In this exercise we ask at which thickness of a hydrogen-capped film with (11-20) faces the band gap of Si3Ge (R3m) reaches 1.650 eV, within 0.060 eV. We answer it with HSE06@PBE calculations in GPAW. Keep in mind that the geometries come from an earlier relaxation with PBEsol. Only the settings 3.9, 5.8, 7.8 and 9.7 Å are open to us, so we work with these.

As a starting point we take 7.8 Å, which gives 1.826 eV.

We are above the target and need a second point to find the direction. At 9.7 Å, the result is 1.652 eV.

This is within the tolerance, so the search ends here.